### Selecting from films with (11-20) faces a crystal with a required electron affinity

Out of 10 films with (11-20) faces, I looked for one with an electron affinity of 3.239 eV, within 0.060 eV. Each candidate was calculated in turn using RPBE in GPAW. The crystal structures had already been relaxed with PBEsol before these calculations were done. For each of the candidates, the band gap is known from previous calculations. These values are given below.

```
candidate         crystal structure                    film  band gap (eV)
AlAs(11-20)                wurtzite                   6.0 Å           1.02
CdSe(11-20)                wurtzite                  10.8 Å           1.56
LiTaO3(11-20)                   R3c                   5.1 Å           3.83
Zn4TeS3(11-20)                 P3m1                   7.8 Å           2.19
SnGeSiC(11-20)                 P3m1                   7.4 Å           0.32
AlN(11-20)                 P6_3/mmc                   6.6 Å           2.13
SiC2(11-20)                   P-3m1                   4.4 Å           0.19
ScAlIn2N4(11-20)                  –  7 Å, Al at the surface           1.50
ZnCdTe2(11-20)                  R3m                   8.9 Å           1.80
GaInSbP(11-20)                  R3m                   8.4 Å           0.94
```

For films with (11-20) faces, earlier results suggest that a larger band gap usually goes with a smaller electron affinity. This trend helped to decide which candidate to try next.

The search started with ScAlIn2N4(11-20), giving an electron affinity of 3.932 eV. As this is too high, a crystal with a larger band gap was needed, and Zn4TeS3(11-20), at 2.19 eV, gives 3.252 eV. This lies close enough to the target of 3.239 eV, so the search ended with this crystal after two runs.